Screening crystals of three elements for a target mean nearest-neighbour distance

We search 8 crystals of three elements for a mean nearest-neighbour distance of 2.8473 Å. The tolerance is 0.0300 Å. Candidates are calculated one after the other with LDA in SIESTA 5.4.2.

For each candidate, the known mean atomic mass is given below.

```
candidate     structure  mean atomic mass (u)
WMo3N4            P-6m2                    66
Nb2TeS3            Imm2                    68
MnAsO3              R3m                    36
Al2Ge2S5          P-3m1                    40
LiInSn     half-Heusler                    80
TiTa3Ru4           Cmmm                   124
GeSn3Pb4             P2                   157
NbW3Se8            Pmm2                   106
```

In earlier results for crystals of three elements, a larger mean nearest-neighbour distance mostly comes with a higher mean atomic mass. Candidates are chosen with this in mind.

1. First, Al2Ge2S5: the mean nearest-neighbour distance is 2.4880 Å.
2. Since the value is too low, we try LiInSn. Its mean atomic mass of 80 u is higher. The result is 2.8672 Å.

The result is close enough to 2.8473 Å, so this is the crystal looked for.